The task is to identify, among 11 crystals that contain tellurium, a crystal whose maximum zone-centre phonon frequency without LO shift equals 204.5 cm⁻¹ within 8.0 cm⁻¹. Calculations are performed with SevenNet-0+D3(BJ) in SevenNet 0.13.0 for one candidate at a time. Values of the mean nearest-neighbour distance from earlier calculations are available for all candidates and are listed below.

```
candidate   structure  mean nearest-neighbour distance (Å)
In4TeSe2S        P3m1                                 2.67
CdHgTeS          P3m1                                 2.62
Mo2TeSeS2          Pm                                 2.47
Zn5Te2Se2S        R3m                                 2.47
BiSbTeSe2         R3m                                 2.90
GaInTeSe        P-6m2                                 2.64
InTe            P-6m2                                 2.83
Na4SrTe2F2     P4/mmm                                 2.62
In8TeSe4S3       P3m1                                 2.64
W4Te3S5          P3m1                                 2.52
Al4TeSe2S        P3m1                                 2.46
```

In earlier results for crystals that contain tellurium, those with a larger mean nearest-neighbour distance have mostly shown a lower maximum zone-centre phonon frequency without LO shift, and the selection of candidates relies on this. For Al4TeSe2S, with which the search opens, the result is 471.8 cm⁻¹. Because the last result is too high, we move to InTe, whose mean nearest-neighbour distance of 2.83 Å is larger. The calculation yields 206.2 cm⁻¹. Since the value falls inside the tolerance, the search ends here with this crystal as the one sought.